# Finding the strain along [1-100] under uniaxial stress at which Ge2Sb2Te5 (P-3m1) reaches a target volume per atom

The volume per atom of Ge2Sb2Te5 (P-3m1) is to be brought to 30.086 Å³, within 0.020 Å³, by choosing the strain along [1-100] under uniaxial stress. The calculations use Quantum ESPRESSO with rev-vdW-DF2. Calculations can be done at -1, 0, +1 and +2 % and at no other setting.

The first value, obtained at +1 %, is 30.262 Å³. It is known that stretching a crystal usually gives it more volume. With the current value too high, the search continues at −1 %, which yields 30.022 Å³. A straight line through the two latest results crosses the target near −0.5 %. The closest available setting is 0 %, and it yields 30.139 Å³. No available setting meets the target. The target of 30.086 Å³ falls between the results of the neighbours −1 % and 0 %, neither of which is close enough, and the nearer one is 0 % at 30.139 Å³. Linear interpolation places the target at about −0.5 %.

The runs discussed so far appear in the table below, in chronological order.

```
strain (%)  volume per atom (Å³)
1                         30.262
−1                        30.022
0                         30.139
```